Search among crystals of three elements for a target band gap

Among 10 crystals of three elements, one with a band gap of 1.829 eV is sought. The tolerance is 0.100 eV. Calculations use HSE03 in VASP and cover one candidate per run. Before these calculations, all structures were relaxed with LDA.

The table lists the known mean atomic mass of each candidate.

```json
[
  {"candidate": "ScInN2 (P3m1)", "mean atomic mass (u)": 46.9},
  {"candidate": "HfGeO4 (Pc)", "mean atomic mass (u)": 52.5},
  {"candidate": "ScNbO4 (P2/c)", "mean atomic mass (u)": 33.6},
  {"candidate": "AlBN2 (R3m)", "mean atomic mass (u)": 16.5},
  {"candidate": "LaAlO3 (R-3)", "mean atomic mass (u)": 42.8},
  {"candidate": "Al5In3As8 (Amm2)", "mean atomic mass (u)": 67.4},
  {"candidate": "GeSeS (I2_12_12_1)", "mean atomic mass (u)": 61.2},
  {"candidate": "BaTiO3 (cubic perovskite)", "mean atomic mass (u)": 46.6},
  {"candidate": "Pb2TeSe (R-3m)", "mean atomic mass (u)": 155.2},
  {"candidate": "MgZnO2 (Cm)", "mean atomic mass (u)": 30.4}
]
```

Earlier results cover crystals of three elements. Within this group, the band gap is mostly smaller when the mean atomic mass is higher. This trend guides the next choice.

BaTiO3 is calculated first. It gives 3.034 eV.

The last result is too high. A crystal with a higher mean atomic mass is next. This is Al5In3As8, with a mean atomic mass of 67.4 u. It gives 1.834 eV.

This is the crystal looked for. The search concludes.